## A target density among crystals of space group Pmn2_1 that contain sulfur

Which of 12 crystals of space group Pmn2_1 that contain sulfur has a density of 5.9 g/cm³, within 0.1 g/cm³? The density is calculated for one candidate at a time with PET-OMAD-S in UPET 0.3.1.

Known values of mean atomic mass for all candidates:

| candidate | mean atomic mass (u) |
|---|---|
| CdAg2SnS4 | 72 |
| MgHg2S3 | 87 |
| Zn2GaAgS4 | 55 |
| MgZn2S3 | 42 |
| Cd2TeS | 96 |
| AgGaS2 | 60 |
| Mg2SeS | 40 |
| CdZnS2 | 60 |
| Zn2SeS | 60 |
| Cu2BiSbS4 | 73 |
| MgCd2S3 | 58 |
| GaCd2AgS4 | 66 |

Earlier calculations on crystals of space group Pmn2_1 that contain sulfur show mean atomic masses and densities rising mostly together: a higher mean atomic mass tends to come with a higher density. The search relies on this. MgZn2S3 is calculated first and gives 3.4 g/cm³. Since the value falls short of the target, we pick MgHg2S3, with a higher mean atomic mass of 87 u. Its result is 5.9 g/cm³. With this result, the crystal fits the target of 5.9 g/cm³, and no further candidates are needed. The search took two runs.